Which of 11 crystals of space group P-4m2 has a lattice thermal conductivity at 300 K of 65 W/(m K), to within 3 W/(m K), is determined by calculating one candidate after another with PET-MAD-S 1.6 in UPET 0.3.1. Known values of the mean atomic mass are collected for every candidate in the table below.

| candidate | mean atomic mass (u) |
|---|---|
| YGaN2 | 46.66 |
| MgZnSe2 | 61.91 |
| AlBAs2 | 46.91 |
| Cd2SeS | 83.96 |
| ScGaN2 | 35.67 |
| ScInN2 | 46.95 |
| Ga4AsP3 | 55.84 |
| Cd4Te3Se | 113.93 |
| Mg4Te3Se | 69.87 |
| ScAlN2 | 24.99 |
| Zn2TeSe | 84.33 |

Candidates were chosen with reference to earlier results for crystals of space group P-4m2, which show that a higher mean atomic mass mostly goes with a lower lattice thermal conductivity at 300 K.

The first candidate is Cd4Te3Se, for which a lattice thermal conductivity at 300 K of 4 W/(m K) is obtained.

With the result below the target, Mg4Te3Se is selected next for its lower mean atomic mass of 69.87 u. This yields 12 W/(m K).

As the value falls short of the target, a candidate with a lower mean atomic mass is chosen, namely ScAlN2 (24.99 u), which yields 90 W/(m K).

Assuming a linear relation between the last two points, the target corresponds to a mean atomic mass of roughly 39.37 u. Among the candidates left, ScGaN2 is closest at 35.67 u, and it yields 65 W/(m K).

As this value lies within the tolerance of the target, the search among the crystals was concluded with this candidate.